Target bulk modulus within crystals that contain indium

Target: a bulk modulus of 36.41 GPa, within 5.00 GPa, among 14 crystals that contain indium. Candidates are run one by one with MACE-MPA-0 in MACE.

The mean nearest-neighbour distance of each candidate, known from earlier calculations:

| candidate | structure | mean nearest-neighbour distance (Å) |
|---|---|---|
| Mn2ZnIn8Cu | P422 | 2.805 |
| KMg2InS4 | I-42m | 2.559 |
| La2LuInO6 | R3 | 2.234 |
| In5P3N2 | R3m | 2.338 |
| Mn3In2Ru3C2 | Pmmm | 2.179 |
| AlGa2In2SbAs4 | Cm | 2.539 |
| InAuPdSn | P3m1 | 2.783 |
| AlInSn2O6 | R3 | 2.025 |
| ScIn3O6 | R-3 | 2.125 |
| InBi | zinc blende | 2.942 |
| Ga4InSb5 | I-4 | 2.704 |
| Zr2InCuAu | Cmmm | 2.743 |
| Al4Ga2InAs6P | Cm | 2.462 |
| GaIn2Sb3 | Cm | 2.763 |

Guide for crystals that contain indium, from earlier results: a larger mean nearest-neighbour distance mostly comes with a lower bulk modulus.

Calculated first, Mn3In2Ru3C2 has a bulk modulus of 185.08 GPa.

The result exceeds the target, so the search moves to a larger mean nearest-neighbour distance: InBi (2.942 Å) yields 33.21 GPa.

This is the crystal that was sought, and the search ends.